Target: band gap of 5.736 eV, within 0.200 eV, among 10 crystals that contain germanium. Method HSE06+D3(BJ), program unnamed, one candidate per run. The calculations used structures previously relaxed with r2SCAN. Already available for all candidates is the mean atomic mass:

```
candidate,structure,mean atomic mass (u)
HfGeO4,P-3m1,53
Si3GeO8,C2,24
Zr3Ge3N8,R-3m,43
GeSn2N4,P2_1/m,52
GeO2,P4_12_12,35
SiGe3O8,C2,31
Ge3Sn3N8,R-3m,49
Hf3Ge3N8,R-3m,62
SiGeO4,C222_1,27
HfGeO4,P-6m2,53
```

The selection was guided by earlier results for crystals that contain germanium, according to which those with a higher mean atomic mass mostly have a smaller band gap.

For Hf3Ge3N8, taken first, the band gap is found to be 0.575 eV. Below target, hence a candidate with a lower mean atomic mass: SiGe3O8 (mean atomic mass 31 u) gives 5.832 eV. The crystal sought is therefore this one. No further candidates were examined.